Among 12 crystals that contain oxygen, one is sought whose shear modulus is 14.10 GPa, within 3.00 GPa. Each candidate is calculated in turn, using MACE-MPA-0 in MACE. The table below lists the formation energy of each candidate. These values come from earlier calculations.

```
candidate           structure  formation energy (eV/atom)
K2BiSbO6                   R3                     −1.5643
NaScSn2O6                C2/m                     −2.1544
Sc2SnPbO6              Pmn2_1                     −2.5271
Ba4Hf5PbO15            P4/mmm                     −3.3623
SrTiO3       cubic perovskite                     −3.2958
Ti2AgSbO6                  R3                     −2.2670
Li8ZrSnO8                Amm2                     −2.2379
Mg3CdO4                 P-43m                     −2.3241
ScAgSO                   P3m1                     −1.5199
GeSnO4                  I-4m2                     −1.7064
AlCuSi2O6                C2/c                     −2.6083
Mg2Al3InO8                 Cm                     −2.7539
```

Among crystals that contain oxygen, the formation energy and the shear modulus mostly move in opposite directions. So a higher formation energy points to a lower shear modulus. This guides the next choice.

1. The search begins with Sc2SnPbO6, which gives 61.50 GPa.
2. This is too high. So the next candidate should have a higher formation energy. It is K2BiSbO6, with a formation energy of −1.5643 eV/atom. It gives 27.93 GPa.
3. The value is too high. So the search moves to a higher formation energy. The next candidate is ScAgSO (−1.5199 eV/atom), which gives 15.56 GPa.

This is the crystal that was looked for. The search ends here.